The aim is to find, among 11 crystals of space group R3m that contain nitrogen, one with an elastic constant C44 of 158.56 GPa, within 5.00 GPa. Candidates are calculated one after another with PET-MAD-S 1.6 in UPET.

For each candidate, the formation energy is already known from previous calculations. The table lists these values.

| candidate | formation energy (eV/atom) |
|---|---|
| Zr2HfNb2N5 | -1.637 |
| Al3GaInN5 | -1.064 |
| TiTaNb2N4 | -1.333 |
| YSc2In2N5 | -1.249 |
| ZrHfN2 | -1.656 |
| Hg2NF | 0.106 |
| ScInN2 | -0.986 |
| CaScGaN2 | -1.171 |
| ZrTi2Nb2N5 | -1.621 |
| VWCN | -0.427 |
| Al5As2P2N | -0.614 |

Earlier results for crystals of space group R3m that contain nitrogen show that those with a higher formation energy mostly have a lower elastic constant C44. This guides the choice of the next candidate.

The first candidate is Hg2NF. Its elastic constant C44 comes out as 1.39 GPa. The value lies below the target, so the next candidate needs a lower formation energy. TiTaNb2N4, with -1.333 eV/atom, gives 156.17 GPa. This is the crystal the search was aiming for.